This search runs through 11 crystals of space group I4/mmm to find a longitudinal speed of sound of 5.683 km/s, allowing 0.100 km/s. Calculations with MACE-MPA-0 in MACE are done for one crystal at a time. Earlier calculations give the mean nearest-neighbour distance for every candidate. The values are as follows.

\begin{tabular}{lr}
\hline
candidate & mean nearest-neighbour distance (Å) \\
\hline
Hf2Ti2VN5 & 2.0799 \\
BaRu2Bi2 & 2.8540 \\
MnCo2Ni4Pt & 2.5633 \\
Ta8Pd & 2.8544 \\
La2P & 3.0452 \\
Ba2TiTe4 & 2.9701 \\
ZrHf2CN2 & 2.2618 \\
NbAs2 & 2.7896 \\
Ba4BiSb2AsO12 & 2.2246 \\
Nb4VN5 & 2.1395 \\
Al3Fe4 & 2.5011 \\
\hline
\end{tabular}

Previous results for crystals of space group I4/mmm relate the two properties. Those with a larger mean nearest-neighbour distance mostly have a lower longitudinal speed of sound, and this directs the choice. The search starts with ZrHf2CN2, which gives 6.643 km/s. The value lies above the target. Next comes MnCo2Ni4Pt, which has a larger mean nearest-neighbour distance, namely 2.5633 Å, and gives 5.670 km/s. The search is complete. This crystal is the one that was looked for.